Using VASP with rVV10, band gap is calculated candidate by candidate to find which of 11 sheets that contain antimony reaches 0.985 eV within 0.040 eV. Previously calculated values of the mean nearest-neighbour distance for all candidates are collected in the table that follows.

| candidate | form | mean nearest-neighbour distance (Å) |
|---|---|---|
| InSbSe3 | single layer | 2.821 |
| SnSb2Te2Se2 | single layer | 2.982 |
| SnSb2Te4 | single layer | 3.118 |
| GeSb2Te2S2 | 2 layers | 2.842 |
| CdAgSb3 | single layer | 2.930 |
| ScSbSe3 | single layer | 2.764 |
| SnBiSbSe4 | single layer | 2.943 |
| SbS2 | 4 layers | 2.356 |
| GeSb2Se4 | single layer | 2.822 |
| SbSe2 | single layer | 2.560 |
| GeSb2Te3Se | single layer | 2.971 |

Within sheets that contain antimony, previous results link a larger mean nearest-neighbour distance mostly to a smaller band gap. The next candidate is chosen with this in mind.

1. The first candidate, InSbSe3, gives a band gap of 0.659 eV.
2. Since the value is too low, SbSe2 is tried next, having a smaller mean nearest-neighbour distance of 2.560 Å. It yields 1.018 eV.

The result matches the target of 0.985 eV, so this crystal is the one sought.